**Pressure and the density of Ge4Te3Se (Pm)**

The pressure required for Ge4Te3Se (Pm) to have a density of 6.429 g/cm³, within a tolerance of 0.030 g/cm³, is found through a series of PBEsol calculations in VASP. Runs can be carried out at 0, 2, 4 and 6 GPa, and at no other setting.

The first run, at 6 GPa, gives 6.838 g/cm³. The value obtained so far is too high. Since pressure raises the density, the next run uses 2 GPa, which gives 6.423 g/cm³.

The result therefore matches the target of 6.429 g/cm³ within the tolerance, and no further runs are needed. The runs, interpolated, indicate that 6.429 g/cm³ is met exactly at about 2.06 GPa.